# A target Debye temperature among crystals that contain molybdenum

Among 12 crystals that contain molybdenum, we look for one with a Debye temperature of 458 K, to within 10 K. Candidates are calculated one after another with PET-MAD-S 1.6 in UPET 0.3.1.

Previous calculations provide the volume per atom of all candidates. They are collected in the following table.

| candidate | volume per atom (Å³) |
|---|---|
| TaNb2Mo3 (P4/mmm) | 16.823 |
| HfMoC (P3m1) | 13.911 |
| TiMo3 (Cmmm) | 15.847 |
| NbMo3C2N2 (P3m1) | 10.486 |
| ZrMoCN (R3m) | 11.330 |
| Ti3Mo3C2N4 (P-3m1) | 10.196 |
| Ba2CaMoO6 (Fm-3m) | 14.732 |
| Zr3Mo3C2N4 (P-3m1) | 11.694 |
| NbPtMo2 (P4_2/mmc) | 16.084 |
| WMoO6 (P4/mmm) | 13.645 |
| W2MoSi5Ge (Cm) | 13.592 |
| TaWMo4 (Cmme) | 16.131 |

Within crystals that contain molybdenum, earlier results show that candidates with a larger volume per atom mostly have a lower Debye temperature. The next candidate is chosen accordingly.

Ti3Mo3C2N4 is calculated first and gives 760 K. Too high. Next is a crystal with a larger volume per atom, namely Ba2CaMoO6 (14.732 Å³), which gives 460 K. This crystal meets the target 458 K within the tolerance, so it is the one sought. The search ends after two runs.